## Selecting from crystals that contain indium by band gap

Aim: among 11 crystals that contain indium, find one with a band gap of 0.9 eV, within 0.1 eV. Candidates are calculated one by one with r2SCAN+rVV10 in VASP. The crystal structures were relaxed beforehand with PBEsol.

The table gives the known mean atomic mass of each candidate.

```
candidate          mean atomic mass (u)
GaInB2N4 (P3m1)                      33
In2SiGeO7 (Cm)                       40
GaIn3Sb3As (Pmm2)                   107
AlInCu2O4 (P2/m)                     42
AlInP2 (P3m1)                        51
AlGa2InAs4 (Cm)                      73
GaInSbN (P3m1)                       80
YSc3InN5 (Cmmm)                      41
InNiCuSn (F-43m)                     89
In2Ag3Au3 (Pmm2)                    143
Zr2InC (P6_3/mmc)                    77
```

Earlier results for crystals that contain indium show that a higher mean atomic mass mostly goes with a smaller band gap. This guides the choice of the next candidate.

For AlInP2, calculated first, the result is 1.8 eV. The result is too high. The next candidate is GaInSbN, with a higher mean atomic mass of 80 u. It gives 0.0 eV. The last two results, joined by a straight line, place the target near a mean atomic mass of 66 u. Of the remaining candidates, AlGa2InAs4 (73 u) is closest. Result 0.9 eV. The target was 0.9 eV, and this crystal meets it. Search stopped after three runs.